## Search among crystals that contain niobium for a specified density of states near the Fermi level

The aim was to find which of 10 crystals that contain niobium has a density of states near the Fermi level of 0.8 states/eV per atom to within 0.1 states/eV per atom. Candidates were calculated one after another with VASP at the PBEsol level. The following table lists the candidates together with their mean nearest-neighbour distance, taken from earlier calculations.

```
candidate   structure  mean nearest-neighbour distance (Å)
Zr3Nb2N5         R-3m                                 2.23
NbVGa6           C2/m                                 2.62
Nb3Cr3Si2         R32                                 2.45
Ti2NbN3          Immm                                 2.11
HfTi2Nb2N5        R3m                                 2.16
NbCrS4           Cmmm                                 2.33
HfNbSi2        P4/mmm                                 2.60
Nb5Co4W        P4/mmm                                 2.64
Nb3AlRu2       P4/mmm                                 2.73
TaNb2Ru2W        P4mm                                 2.72
```

The choice of the next candidate was based on earlier results for crystals that contain niobium, according to which a larger mean nearest-neighbour distance is mostly accompanied by a higher density of states near the Fermi level.

The search was started with HfNbSi2, giving 0.6 states/eV per atom. The value being below the target, the next candidate was Nb3AlRu2, which has a larger mean nearest-neighbour distance (2.73 Å). It gave 0.8 states/eV per atom. With this value, the crystal sought was found, and no further candidates were examined.